Selecting from films with (110) faces by electron affinity

Among 9 films with (110) faces, we look for an electron affinity of 0.65 eV, allowing 0.10 eV. Candidates are calculated one after another with HSE06@PBE in GPAW. The crystal structures were relaxed beforehand with PBEsol. Earlier calculations give the band gap of each candidate, listed below.

```json
[
  {"candidate": "Mg2As2O7(110)", "crystal structure": "C2/m", "film": "15.3 Å", "band gap (eV)": 5.40},
  {"candidate": "C(110)", "crystal structure": "diamond", "film": "3.8 Å, H-capped", "band gap (eV)": 3.58},
  {"candidate": "CsF(110)", "crystal structure": "rock salt", "film": "10.5 Å", "band gap (eV)": 6.13},
  {"candidate": "Rb2IBr(110)", "crystal structure": "P4/mmm", "film": "17.7 Å", "band gap (eV)": 5.01},
  {"candidate": "SnSeS(110)", "crystal structure": "Imma", "film": "13.3 Å", "band gap (eV)": 1.21},
  {"candidate": "KInS2(110)", "crystal structure": "I-42d", "film": "10.1 Å", "band gap (eV)": 3.22},
  {"candidate": "SiGe2Sn(110)", "crystal structure": "I-42d", "film": "4.1 Å, H-capped", "band gap (eV)": 2.54},
  {"candidate": "Mg3Te2Se(110)", "crystal structure": "–", "film": "12 Å, Se at the surface", "band gap (eV)": 1.32},
  {"candidate": "CdSe(110)", "crystal structure": "zinc blende", "film": "8.6 Å", "band gap (eV)": 2.15}
]
```

Among films with (110) faces, a larger band gap has mostly gone with a smaller electron affinity in earlier results. We use this to pick candidates.

The first candidate is Mg3Te2Se(110), with an electron affinity of 3.70 eV.

The result is above the target. Next is Rb2IBr(110), with a larger band gap of 5.01 eV, giving 1.42 eV.

To bring the value down, the search moves to a larger band gap and takes CsF(110) (6.13 eV), which gives 0.69 eV.

That matches the target of 0.65 eV, so this is the crystal sought.